Locating the pressure at which WMoO6 (P4/mmm) reaches the wanted lattice parameter a

We look for the pressure that gives WMoO6 (P4/mmm) a lattice parameter a of 3.803 Å, to within 0.003 Å, using SevenNet-0 in SevenNet 0.13.0. We can run the calculations only at 0, 2.5, 5 and 10 GPa.

At 0 GPa the calculation returns 3.856 Å.

The value so far is too high. Since pressure usually shortens the lattice parameters, the next run moves to 2.5 GPa, which gives 3.841 Å.

Drawing a straight line through the last two points puts the target near 8.8 GPa. At 10 GPa, the nearest option, we obtain 3.802 Å.

This meets the target of 3.803 Å, so no further runs are needed.